Matching a wanted maximum zone-centre phonon frequency without LO shift within crystals that contain molybdenum

One candidate at a time, PBEsol calculations in Quantum ESPRESSO give the maximum zone-centre phonon frequency without LO shift of 13 crystals that contain molybdenum, until one reaches 285.4 cm⁻¹ within 20.0 cm⁻¹.

The candidates and their mean nearest-neighbour distances, as found in earlier calculations, are these:

| candidate | mean nearest-neighbour distance (Å) |
|---|---|
| HfMoSi (P3m1) | 2.5282 |
| W2Mo (I4/mmm) | 2.7223 |
| MoSi3C4 (P3m1) | 1.9001 |
| W2Mo (CdI2 type) | 2.7220 |
| SrMoO3 (cubic perovskite) | 2.1383 |
| Ti2AlMo (Heusler) | 2.7214 |
| Al5Mo (P6_322) | 2.7348 |
| TaNbMo2 (Cmmm) | 2.7429 |
| Ti2NiMo (Heusler) | 2.6324 |
| Nb2Mo (I4/mmm) | 2.7558 |
| WMoN2 (P6_3/mmc) | 2.1566 |
| IrMo3 (Pm-3n) | 2.5412 |
| RuWMo2 (Heusler) | 2.6909 |

Within crystals that contain molybdenum, earlier results link a larger mean nearest-neighbour distance to a lower maximum zone-centre phonon frequency without LO shift in most cases. This points the search to the next candidate. The first candidate is WMoN2, with a maximum zone-centre phonon frequency without LO shift of 589.7 cm⁻¹. The result is above the target. We turn to Ti2NiMo, whose mean nearest-neighbour distance is larger at 2.6324 Å, and obtain 269.5 cm⁻¹. This result lies within the tolerance, which identifies the crystal being searched for.